At what biaxial strain in the (0001) plane does the band gap of GaAlN2 (P3m1) reach 3.82 eV, within 0.01 eV? This is determined by calculations with HSE06@PBE in GPAW. The structures used were those relaxed previously with PBE, a separate method. The runs are restricted to the settings -2, -1, 0, +1 and +2 %. Intermediate values cannot be computed.

The first run, at 0 %, gives 3.88 eV. As the value is above the target and one run cannot show the direction, the next run is at +1 %. The result is 3.81 eV. This is within the tolerance, and the search ends here.